We search 11 crystals that contain zirconium for a mean nearest-neighbour distance of 2.271 Å, allowing 0.020 Å. The candidates are calculated one after another with MACE-MPA-0, using MACE.

The mean atomic mass of every candidate is already known and is listed below.

| candidate | structure | mean atomic mass (u) |
|---|---|---|
| ZrHfCoP | Pm | 90 |
| ZrSi2GeO8 | P3m1 | 29 |
| Ba3ZrPb2O9 | P4/mmm | 71 |
| Li2ZrF6 | P-31m | 24 |
| ZrP | P6_3/mmc | 61 |
| Zr2Ti2SeS7 | Cm | 48 |
| Zr3Ti3C4 | P3m1 | 47 |
| ZrTiSn2O6 | Amm2 | 47 |
| Sr7CaZr8O24 | Pm-3m | 44 |
| Zr2TiMoSi8 | Amm2 | 46 |
| ZrTi2N3 | C2/m | 38 |

For crystals that contain zirconium, earlier results show that mean atomic mass and mean nearest-neighbour distance mostly rise together: a higher mean atomic mass usually means a larger mean nearest-neighbour distance. The choice follows from this. The search starts with ZrTi2N3, which gives 2.108 Å. This is too low, so the next candidate should have a higher mean atomic mass: Zr2Ti2SeS7, with 48 u. It gives 2.465 Å. A straight line through the last two results puts the target at a mean atomic mass of about 43 u. Among the remaining candidates, Sr7CaZr8O24 comes nearest, with 44 u, and gives 2.268 Å. No further crystals need to be checked, since this one is within the tolerance of the target.